## Determination of the biaxial strain in the (0001) plane required for a target band gap in AlInAs2 (R3m)

The aim was to identify the biaxial strain in the (0001) plane at which AlInAs2 (R3m) has a band gap of 0.53 eV, within 0.01 eV. To this end, PBEsol calculations were carried out with VASP. The search is limited to the values -1, 0, +1 and +2 %, at which calculations can be performed.

The first calculation, performed at 0 %, yielded 0.51 eV. As the result fell short of the target and one run does not indicate the direction, a second calculation was performed at +1 %, yielding 0.47 eV.

The result moved away from the target. A run at -1 %, on the other side, gave 0.53 eV. Agreement within the tolerance was thereby reached after three runs, and the search was ended.